This record addresses the following question: at which biaxial strain in the (001) plane does the band gap of SiGe5N8 (Pm) reach 2.631 eV, within 0.004 eV? The answer is determined by calculations with PBEsol in the unnamed code. Calculations are available only at the following settings: -3.6, -2.4, -1.2 and 0 %.

At 0 %, the initial calculation yields 2.470 eV. A value that is too low at the outermost setting leaves only one direction open. This was the outcome of the first run, and the search continued with −2.4 %, which gave 2.623 eV.

Continuing in the same direction, the calculation at −3.6 % gives 2.641 eV. For this entry no available setting is accepted. The target, 2.631 eV, falls between the results at −3.6 % and −2.4 %, two neighbouring settings, and neither is within the tolerance. The closest value, 2.623 eV, comes from −2.4 %. On a straight line between the two results the target corresponds to about −2.9 %.